Finding the biaxial strain in the (111) plane at which Cu3Pt (Cu3Au type) reaches a set volume per atom

Problem: at which biaxial strain in the (111) plane does the volume per atom of Cu3Pt (Cu3Au type) reach 12.92 Å³, within 0.02 Å³? Calculations with SevenNet-l3i5 in SevenNet answer this. The setting must be one of -0.75, 0, +0.75 and +1.5 %, as no other runs are possible.

To begin, +0.75 % is tried, giving 13.03 Å³. Known from physics: stretching a crystal usually gives it more volume. With the current value too high, the search moves to −0.75 % and obtains 12.79 Å³. A straight line through the last two runs reaches the target at about +0.06 %. The nearest available setting is 0 %, which gives 12.91 Å³. That result is close enough to the target of 12.92 Å³, and the search stops after three runs.